A wanted maximum zone-centre phonon frequency without LO shift among crystals of four elements: work so far

The task is to find, among 12 crystals of four elements, a crystal whose maximum zone-centre phonon frequency without LO shift is 618 cm⁻¹ to within 20 cm⁻¹. Each candidate is calculated separately using the unnamed plane-wave code with PBEsol.

Before choosing, I collected the bulk modulus of each candidate from earlier calculations, as shown in the following table.

| candidate | bulk modulus (GPa) |
|---|---|
| ZrHfNb2N4 (P3m1) | 302.4 |
| La4TeSO4 (Cmmm) | 75.3 |
| Ta2Nb2VN5 (P-6m2) | 346.0 |
| MgGaInO4 (Imma) | 153.9 |
| Ba2ZrNbO6 (P4/mmm) | 173.6 |
| Sr2SiGeO6 (Fm-3m) | 199.3 |
| Al2Ag2TeSe3 (C2) | 57.9 |
| AlInSbN (P3m1) | 71.3 |
| RbNaBi2F8 (P2/m) | 47.8 |
| TiNb2CN2 (I4/mmm) | 295.4 |
| Cu2GeSe2S (Imm2) | 74.7 |
| AgPdSnSb (P3m1) | 89.3 |

Among crystals of four elements, earlier results show that a higher bulk modulus mostly goes with a higher maximum zone-centre phonon frequency without LO shift. I let this guide which candidate to try.

The first candidate is AgPdSnSb, with a maximum zone-centre phonon frequency without LO shift of 194 cm⁻¹.

The value is below the target. I therefore chose Ta2Nb2VN5, with its higher bulk modulus of 346.0 GPa, and got 635 cm⁻¹.

This crystal is the one that matches the target of 618 cm⁻¹, so the search is complete.